This entry searches 11 crystals that contain selenium for a formation energy of -0.34 eV/atom, within 0.03 eV/atom. Each candidate is calculated in turn with LDA in SIESTA 5.4.2.

Known values of mean atomic mass for the candidates:

| candidate | structure | mean atomic mass (u) |
|---|---|---|
| TiNb2Se6 | R-3 | 79 |
| Au2SeO2 | I4/mmm | 101 |
| PbSe2 | I4/mcm | 122 |
| ReWSe3S | P3m1 | 107 |
| Nb2Mo2TeSe6S | P3m1 | 84 |
| GeSn2Te3SeS2 | P3m1 | 93 |
| Pb3SeO6 | Cmcm | 80 |
| In2TeSe | P3m1 | 109 |
| LiAlCo4Se8 | F-43m | 64 |
| ScSbTeSe2 | P2/m | 90 |
| Pd3TeSe5 | P3m1 | 94 |

The choice is guided by earlier results for crystals that contain selenium. In these, a higher mean atomic mass mostly comes with a higher formation energy.

1. Pb3SeO6 is calculated first. It gives -1.03 eV/atom.
2. The result is below the target. The next candidate should have a higher mean atomic mass. ReWSe3S, at 107 u, gives -0.40 eV/atom.
3. Linear estimate from the last two results: mean atomic mass of about 110 u. Nearest remaining candidate: In2TeSe, at 109 u. Result: -0.38 eV/atom.
4. Below the target. The search turns to PbSe2, whose mean atomic mass is 122 u, a higher value. Its result is -0.36 eV/atom.

This crystal is the match. The search took four runs.